At which thickness of a film with (10-10) faces does the minimum direct gap of GaAs (wurtzite) come to 2.74 eV, within 0.08 eV? Calculations with GLLB-SC in GPAW 26.7.0 are used to answer this. All structures were relaxed with PBE before these calculations. Runs can be performed at 3.5, 7, 10.6 and 14.1 Å, and at no other setting.

The search starts at 14.1 Å, with a result of 1.27 eV. The first run used the extreme setting at one end of the available range, and its value was already too low. Only settings on one side of it could therefore raise the value, and the next run used 10.6 Å, which gave 1.53 eV.

Moving further in the same direction, the next run at 7 Å gives 1.85 eV, since the last step was not sufficient. The direction was correct but the step too small. Continuing to 3.5 Å gives 2.79 eV. This is within the tolerance, and the search was stopped after four runs.